## Tuning the minimum direct gap of SrCl2 (Pnnm) by thickness of a film with (010) faces

Goal: the thickness of a film with (010) faces at which the minimum direct gap of SrCl2 (Pnnm) reaches 5.000 eV, within 0.006 eV. Calculations use PBEsol in GPAW 26.7.0. The choice is limited to 6.6, 10, 13.3 and 16.6 Å. Runs at other settings are not possible.

The search starts at 10 Å, which gives 5.016 eV. Above target. With one point the trend is unknown, so 13.3 Å is tried next. Result: 4.997 eV. This is within the tolerance. The search ends here.